The aim here is to find the strain along the line at right angles to a shortest lattice vector under uniaxial stress at which the band gap of InS (single layer) comes to 1.78 eV, within 0.01 eV. Each step is a PBEsol calculation run in Quantum ESPRESSO. Calculations are available only at -1.5, -0.75, 0, +0.75 and +1.5 %, so the answer has to be one of these settings.

A first calculation at 0 % yields 1.88 eV.
This is too high, and a single run does not tell us which way to move, so a second run is made at −1.5 %. It gives 1.96 eV.
Fitting a straight line to the last two runs puts the target at about +1.87 %. We take +1.5 %, as close as we can get, and find 1.78 eV.
The result is therefore acceptable and no further runs are needed.